Locating the pressure at which TiCu4S4 (I-42m) attains a given density

A series of PBEsol calculations in ABINIT was undertaken to establish the pressure at which the density of TiCu4S4 (I-42m) lies within 0.04 g/cm³ of 5.01 g/cm³. Only the settings 0, 5, 10 and 20 GPa are open to calculation in the present work.

The initial run was made at 0 GPa and produced 4.76 g/cm³. The value obtained so far is too low. Since pressure raises the density, the next run was made at 5 GPa, which gives 4.99 g/cm³. The result is within the tolerance, so no further runs are required.